At which strain along [010] under uniaxial stress does the minimum direct gap of RbAu3S2 (C2/m) reach 1.739 eV, within 0.002 eV? I answer this with r2SCAN calculations in VASP. For this exercise, runs are possible at -2.25, -1.5, -0.75 and 0 % only.

Starting at 0 %, I obtain 1.743 eV.

Because the first setting was already the last one available in its direction, a value that is too high leaves me with one side to search. I pick -0.75 % and obtain 1.733 eV.

The target of 1.739 eV falls between the results of the neighbouring settings -0.75 % and 0 %, and neither lies within the tolerance. So I end without a match and note 0 % as the closest, with 1.743 eV. Drawing a straight line between the two results, I estimate about -0.30 %.